Matching a wanted change in volume per atom within bismuth-doped crystals

The task: find, among 12 bismuth-doped crystals, a crystal whose change in volume per atom is 4.2 % within 0.1 %. We run PBEsol in GPAW 26.7.0, one candidate at a time.

Here is the distance to the site's neighbours of each candidate, as found in earlier calculations.

| candidate | crystal structure | defect | mean distance to neighbours (Å) |
|---|---|---|---|
| SiGe3C4 | P-43m | Bi-doped, cell of 32 atoms | 2.2474 |
| HfTeF2 | P4/mmm | Bi-doped, cell of 32 atoms | 2.2752 |
| Pb3TeSe2 | P-3m1 | Bi-doped, −1.5% biaxial strain in the (0001) plane, cell of 24 atoms | 3.1517 |
| Si2Ge3Sn2C | R3m | Bi-doped, cell of 32 atoms | 2.7030 |
| ZnCdCu4Sn2S8 | P-42m | Bi-doped, cell of 32 atoms | 2.6209 |
| SiGe4Sn | P3m1 | Bi-doped, cell of 24 atoms | 2.7798 |
| HfSnS4 | Imma | Bi-doped, cell of 24 atoms | 2.7105 |
| Si5Ge | C2/m | Bi-doped, cell of 36 atoms | 2.6538 |
| Li3Pb | Fm-3m | Bi-doped, cell of 32 atoms | 2.8744 |
| Se | P3_121 | Bi-doped, −2.25% biaxial strain in the (0001) plane, cell of 27 atoms | 2.7447 |
| LiScTe4 | P2_1/c | Bi-doped, cell of 24 atoms | 2.9702 |
| Cd4Hg2SeS5 | P3m1 | Bi-doped, cell of 36 atoms | 2.7937 |

Earlier results for bismuth-doped crystals show that those with a larger distance to the site's neighbours mostly have a smaller change in volume per atom. We use this to choose the next candidate.

Starting with Bi-doped Cd4Hg2SeS5, we get 1.9 %. Too low, which points to a smaller distance to the site's neighbours. Bi-doped HfTeF2, at 2.2752 Å, gives 3.8 %. Below the target, so a smaller distance to the site's neighbours is next: Bi-doped SiGe3C4 with 2.2474 Å. Result: 4.2 %. This is the crystal we were after, found after three runs.